Screening crystals of space group Cm by band gap

Find one of 13 crystals of space group Cm whose band gap is 0.866 eV, within 0.100 eV. You compute the candidates one after another using PBEsol+D3 in SIESTA 5.4.2. All calculations use geometries relaxed beforehand with PBE. The mean atomic mass is known for all candidates and appears in the following table.

```
candidate	mean atomic mass (u)
Na2Bi2TeS3	86.0
Al6As5P	47.3
ZnCdSn4O6	62.4
SiGeN2O	28.9
Al5GaN6	24.1
Al2Ga2P3N	37.5
Zn3BeTe4	89.4
AlGa2N3	34.7
AlGa2SbAs2	73.0
In6As5P	91.2
Si2Ge2SN4O	30.6
Al4In2As5P	61.9
Al3Ga2Sb5	82.9
```

Earlier results for crystals of space group Cm show that a higher mean atomic mass mostly goes with a smaller band gap. We use this to choose the next candidate. For AlGa2N3, the first candidate, you obtain 2.463 eV. That is too high, so the next candidate has a higher mean atomic mass: AlGa2SbAs2, with 73.0 u. It gives 0.352 eV. The last two points suggest, on a straight line, a mean atomic mass of roughly 63.7 u. Among the remaining crystals ZnCdSn4O6 is closest, at 62.4 u. Its result is 0.963 eV. The value is close enough to 0.866 eV, so this crystal is the answer.